Target: a volume per atom of 24.4 Å³ ± 0.1 Å³ for Sn4SeS7 (R3m). Setting varied: biaxial strain in the (0001) plane. Method: MACE-MPA-0+D3(BJ) in MACE. Runs are available only at 0, +1.2, +2.4 and +3.6 %.

Run 1 at 0 %: 23.1 Å³. The current value is too low, and stretching a crystal usually gives it more volume. This points to +1.2 % as the next setting. It gives 23.5 Å³. A linear estimate from the last two runs puts the target near +3.9 %. The closest setting available is +3.6 %, and it yields 24.4 Å³. The search is complete after three runs, since this value is within the tolerance.